The question to be answered is at which strain along [001] under uniaxial stress the maximum zone-centre phonon frequency without LO shift of WMo (Cmmm) reaches 242 cm⁻¹, within 1 cm⁻¹. It is answered by calculations with PBE in the unnamed code. It is assumed that runs are possible at -1.6, -0.8, 0, +0.8 and +1.6 % and at no other settings.

The search is begun at +1.6 %, where 233 cm⁻¹ is found.
The value from the first run, made at a limiting setting, is too low. The search is thus confined to one side, and 0 % is tried next, giving 242 cm⁻¹.
This value is accepted, as it lies within the tolerance of the target.